**Value of strain along [0001] under uniaxial stress giving a required minimum direct gap for Ga2AsP (R3m)**

For Ga2AsP (R3m), the strain along [0001] under uniaxial stress is varied until the minimum direct gap is 1.503 eV within 0.010 eV. All runs use HSE06 in VASP 6.6.1. Geometries come from a prior relaxation with PBE. Runs are possible only at the following settings: 0, +0.8, +1.6 and +2.4 %.

Starting at 0 % gives 1.632 eV.
Because the first run, at the end of the range, already came out too high, the search moves to the remaining side and continues with +1.6 %: 1.503 eV.
The result is within the tolerance, and the search stops.